For SiC (P6_3mc), the biaxial strain in the (0001) plane is sought at which the mean nearest-neighbour distance comes to 1.8421 Å (within 0.0020 Å). Calculations with PET-OMAD-S+D3(BJ) in UPET 0.3.1 were used for this. The available settings are limited to -2.4, -1.2, 0, +1.2 and +2.4 %.

The first run, at 0 %, gives 1.8745 Å.

The value so far is too high. Since stretching a crystal usually moves its atoms apart, the next run uses -2.4 %, which gives 1.8429 Å.

With this, the tolerance is satisfied and the search was stopped.